Problem: which of the 11 crystals of space group Cm has a mean nearest-neighbour distance of 1.966 Å, to within 0.040 Å? The mean nearest-neighbour distance is calculated with PBE in the unnamed plane-wave code, one candidate at a time.

For every candidate the mean atomic mass is known in advance:

| candidate | mean atomic mass (u) |
|---|---|
| GaB5Sb3As3 | 59.5 |
| YGa2InN4 | 49.9 |
| Fe4Ni3PdB8 | 37.0 |
| Ti3VSi8 | 34.9 |
| Cs4NbBiBr9Cl3 | 92.2 |
| TaNb3W4Mo4 | 131.6 |
| Cs2SnI3BrCl2 | 101.8 |
| YAl3Ga2N6 | 32.8 |
| Si7GeC2 | 29.3 |
| TaNb3Sb4 | 118.3 |
| Al3Ga3As4P2 | 54.3 |

For crystals of space group Cm, earlier results show the mean nearest-neighbour distance is mostly larger where the mean atomic mass is higher. That points the way.

1. The calculation for YGa2InN4, taken first, gives 2.112 Å.
2. Since the value exceeds the target, we choose a lower mean atomic mass: Fe4Ni3PdB8 (37.0 u), which gives 1.963 Å.

That is close enough to the target, so this crystal is the answer.